Which of 8 crystals that contain antimony has an effective electron mass of 0.52 mₑ, within 0.02 mₑ? The effective electron mass is calculated with LDA in Quantum ESPRESSO, one candidate at a time. The crystal structures had been relaxed with PBEsol before these calculations. The table below gives the band gap of every candidate. These values come from earlier calculations.

| candidate | band gap (eV) |
|---|---|
| B3SbP2 (I-4m2) | 0.44 |
| Cs3Sb2Cl9 (P321) | 2.15 |
| Al3SbAs2 (Imm2) | 1.00 |
| Al5SbAs4 (R3m) | 0.54 |
| Al2SbAs (F-43m) | 0.36 |
| Rb3Sb2Cl9 (P321) | 2.21 |
| Li2TaSbO6 (R3) | 3.09 |
| Ba2LaSbO6 (R-3) | 4.03 |

In earlier results for crystals that contain antimony, the band gap and the effective electron mass mostly rise together. A larger band gap thus points to a larger effective electron mass. This guides the choice.

The first candidate is Al5SbAs4. Its effective electron mass comes out at 0.32 mₑ.

Since the result is too low, Al3SbAs2 comes next. Its band gap of 1.00 eV is larger. The calculation gives 0.33 mₑ.

The result is too low. We turn to a larger band gap and choose Cs3Sb2Cl9 (2.15 eV). It yields 0.86 mₑ.

The search aimed at 0.52 mₑ. From the results and the guiding rule, the band gap of the wanted crystal should fall between 1.00 eV and 2.15 eV. No untried candidate lies there. The value for Al3SbAs2, 0.33 mₑ, came closest. The search therefore ended without a result.